Among 10 crystals of two elements, the search looks for one with a mean nearest-neighbour distance of 2.708 Å, within 0.030 Å. Each candidate is calculated separately with PBEsol in VASP 6.6.1.

The known mean atomic mass of the candidates is as follows.

| candidate | structure | mean atomic mass (u) |
|---|---|---|
| PtSe | P4_2/m | 137.0 |
| Cu2O | Pn-3m | 47.7 |
| EuAu5 | P6/mmm | 189.5 |
| Cr3O | P-31c | 43.0 |
| WSi2 | P4/mmm | 80.0 |
| CrPt3 | Cu3Au type | 159.3 |
| RhTe2 | CdI2 type | 119.4 |
| P2Se5 | Fdd2 | 65.3 |
| Mn3Si | Pm-3n | 48.2 |
| Ti3Zn5 | P4/mmm | 58.8 |

The choice of candidate follows a trend from earlier results for crystals of two elements: where the mean atomic mass is higher, the mean nearest-neighbour distance is mostly larger as well.

Calculation of PtSe comes first and gives 2.430 Å.

With the value too low, EuAu5 follows, with a higher mean atomic mass of 189.5 u. It yields 2.846 Å.

From the last two results, a linear estimate puts the target at about 172.1 u in mean atomic mass. Among those left, CrPt3 is nearest at 159.3 u, and its result is 2.729 Å.

The result is close enough to the target, and the search stops at this crystal.